Which of 10 crystals of space group P4/nmm has a shear modulus of 32 GPa, within 4 GPa? Candidates are calculated one at a time with MACE-MPA-0 in MACE 0.3.16.

Earlier calculations already give the mean nearest-neighbour distance of every candidate, listed below.

| candidate | mean nearest-neighbour distance (Å) |
|---|---|
| TiVN | 2.0022 |
| TiNiSi | 2.4328 |
| Al4CoNi | 2.4451 |
| CoNiGe4 | 2.4592 |
| CoRh | 2.5391 |
| BaMgGa | 3.1318 |
| NbWC | 2.1306 |
| VMnP | 2.3755 |
| SmZnSi | 2.7569 |
| NbCr2WN2 | 2.0655 |

Among crystals of space group P4/nmm, a larger mean nearest-neighbour distance has mostly gone with a lower shear modulus in earlier results, so the choice is made with that in mind.

First candidate: NbWC, with a shear modulus of 132 GPa. Too high. Next is BaMgGa, which has a larger mean nearest-neighbour distance (3.1318 Å), giving 14 GPa. Below target, so the next pick is SmZnSi, whose mean nearest-neighbour distance, 2.7569 Å, is smaller. Result: 45 GPa. Ending the search at this point. The runs made so far, read together with the search rule, place the mean nearest-neighbour distance of the wanted crystal between 2.7569 Å and 3.1318 Å. No candidate left untried has a mean nearest-neighbour distance in that interval. The nearest we came was SmZnSi's value of 45 GPa.